## Finding the biaxial strain in the (010) plane that gives LuYTa2O8 (P2) its wanted effective electron mass

For LuYTa2O8 (P2), we search for the biaxial strain in the (010) plane that brings the effective electron mass to 1.899 mₑ, within 0.003 mₑ. Each run uses r2SCAN in VASP 6.6.1. Only the settings -2.4, -1.2, 0, +1.2 and +2.4 % are available for a run, and the search stays within them.

A first run at 0 % returns 1.866 mₑ.

The value is too low, but one run cannot tell us the direction. So we try −2.4 % and obtain 1.741 mₑ.

The last step goes the wrong way, so the next run lies on the other side, at +1.2 %. It gives 1.901 mₑ.

With this value inside the tolerance, no further run is needed.